The task is to find the pressure at which CuInS2 (I-42d) has a density of 5.01 g/cm³, within 0.02 g/cm³. The calculations use r2SCAN in VASP 6.6.1. The available settings are limited to 0, 1.5, 3, 4.5 and 6 GPa.

The search begins at 0 GPa, which gives 4.74 g/cm³. So far the value is too low. It is known that pressure raises the density. This points to 1.5 GPa as the next setting. The result is 4.83 g/cm³. Joined by a straight line, the last two runs reach the target at about 4.5 GPa. So the next run is at 4.5 GPa, the nearest setting available. It gives 5.01 g/cm³. This is within the tolerance of the target. The search ends with three runs in total.

The following table gives all runs in sequence.

```
pressure (GPa)  density (g/cm³)
0                          4.74
1.5                        4.83
4.5                        5.01
```